We run SIESTA with PBEsol on TaW3Si8 (Pmmm) and change the biaxial strain in the (001) plane until the density lands on 9.38 g/cm³, within 0.02 g/cm³. We can only run calculations at 0, +1, +2 and +3 %, so those are the settings we have to work with.

We begin with 0 %, which gives 9.68 g/cm³. Right now we are too high. Here the physics helps: stretching a crystal usually lowers its density. That points us to +1 %, which gives 9.53 g/cm³. Fitting a straight line to the last two results, we land at roughly +2.0 %. The closest setting is +2 %, and there we get 9.38 g/cm³. That is within the tolerance, so we stop here after three runs.